**The maximum zone-centre vibration frequency of In2Au (antifluorite) as a function of share of In replaced by Pd**

At which share of In replaced by Pd does the maximum zone-centre vibration frequency of In2Au (antifluorite) reach 175.05 cm⁻¹, within 3.00 cm⁻¹? Calculations with PBEsol in the unnamed plane-wave code are used to answer this. Calculations are available at 0, 12.5, 50, 87.5 and 100 % and at no other settings.

The first run, at 0 %, gives 147.35 cm⁻¹. Too low a value from the first run, made at the end of the available range, leaves only one direction open. The next run therefore uses 12.5 % and gives 160.25 cm⁻¹. Since the value moved towards the target without getting there, 50 %, further in the same direction, is tried next and gives 173.25 cm⁻¹. Here the result agrees with the target of 175.05 cm⁻¹ to within the tolerance, and the search closes after three runs.